To find the pressure that brings the change in volume per atom of MnNiAsBr (P3m1) to −13.433 % (tolerance 0.500 %), we ran a series of PBEsol calculations in VASP. Within this study, runs can be made at 4, 8, 12 and 16 GPa and at no other setting.

At 8 GPa, the initial calculation yields −10.144 %. A second run at 16 GPa, made because the first value was too high and the direction not yet known, yields −16.035 %. At 12 GPa, the setting closest to the linear estimate of 12.5 GPa, the result is −13.268 %. This meets the target: at 12 GPa, the value is −13.268 %, after three runs in total.

All calculations from this search appear in the following table, in the order in which they were run.

| pressure (GPa) | change in volume (%) |
|---|---|
| 8 | −10.144 |
| 16 | −16.035 |
| 12 | −13.268 |